**Crystals of space group P3m1 that contain sulfur: finding a match for a target minimum direct gap**

The question is which of 11 crystals of space group P3m1 that contain sulfur reaches a minimum direct gap of 1.53 eV, give or take 0.07 eV. Each candidate gets its own HSE06 calculation in VASP. All structures had already been relaxed with r2SCAN before these calculations.

For guidance, this is the known mean atomic mass of each candidate:

```
candidate,mean atomic mass (u)
Mg2Cd4Se3S3,69.28
Mg2Zn4Se3S3,53.60
Zn2CdSeS2,64.38
MgSnPbS3,74.40
Zn5HgSe2S4,67.81
Mg3HgTe2S2,74.10
MgZn7Se2S6,52.02
Zn3SeS2,56.54
Cd3Se2S,87.87
Mg2Hg4Se3S3,98.67
Zn3TeS2,64.64
```

For crystals of space group P3m1 that contain sulfur, a higher mean atomic mass has mostly gone with a smaller minimum direct gap in earlier results, so that's a useful guide here.

We start with Mg2Cd4Se3S3, and its minimum direct gap comes out at 2.01 eV.

Too high. Next is MgSnPbS3, whose mean atomic mass is higher at 74.40 u, and it gives 0.98 eV.

A linear estimate from the last two runs points to a mean atomic mass of around 71.67 u. So next is Mg3HgTe2S2, at 74.10 u, and the result is 1.26 eV.

If you put the results so far next to the rule that guided the search, the window for mean atomic mass is 69.28 u to 74.10 u. That's where the crystal we're after should be. The trouble is that none of the remaining candidates lands there. Our nearest result is for Mg3HgTe2S2: 1.26 eV.